### Finding the pressure that gives Nb2VN3 (Immm) a chosen density

We want the pressure at which Nb2VN3 (Immm) has a density of 7.870 g/cm³, give or take 0.005 g/cm³, and find it with PBEsol in VASP. The set of possible runs is fixed: 0, 1.5, 3 and 4.5 GPa.

The first run, at 0 GPa, gives 7.795 g/cm³. The current value is too low. It is known that pressure raises the density, so 3 GPa is the sensible next step. The run at 3 GPa gives 7.867 g/cm³. This meets the target of 7.870 g/cm³ within the tolerance, so no further runs are needed.